Target: an ionisation energy of 4.923 eV within 0.030 eV, among 10 films that contain antimony. Each candidate is calculated in turn with PBE in GPAW 26.7.0. The table lists the band gap of each candidate, as obtained in earlier calculations.

| candidate | crystal structure | film | band gap (eV) |
|---|---|---|---|
| GaIn2Sb2As(010) | Cm | 4.5 Å | 1.2 |
| AlGaSbP(11-20) | – | 8 Å, Sb at the surface | 1.2 |
| Ga3SbAs2(11-20) | P3m1 | 10.4 Å | 0.7 |
| Li2NbSbO6(11-20) | R-3 | 10.4 Å | 2.0 |
| In6BiSb3As2(11-20) | – | 7 Å, As at the surface | 0.4 |
| In3Sb2As(100) | Imm2 | 6.9 Å | 0.4 |
| Sn2Sb2Se5(010) | Cm | 5.9 Å | 1.2 |
| GaInSb2(11-20) | R3m | 4.5 Å | 1.0 |
| Al2SbP(11-20) | R3m | 4.1 Å | 1.9 |
| InAlSb2(11-20) | R3m | 11.4 Å | 0.6 |

The choice is guided by earlier results for films that contain antimony: where the band gap is larger, the ionisation energy is mostly higher as well.

The first candidate is In3Sb2As(100), with an ionisation energy of 4.708 eV. Too low, hence a larger band gap. InAlSb2(11-20), at 0.6 eV, gives 4.708 eV. This is too low, so a crystal with a larger band gap comes next: Ga3SbAs2(11-20), with 0.7 eV. It gives 4.765 eV. The last two results, joined by a straight line, reach the target at a band gap of about 1.0 eV. Of the remaining crystals, GaInSb2(11-20) with 1.0 eV is closest. It gives 4.851 eV. Too low. Next is AlGaSbP(11-20), whose band gap is larger at 1.2 eV, giving 4.934 eV. This crystal meets the target 4.923 eV within the tolerance and ends the search after five runs.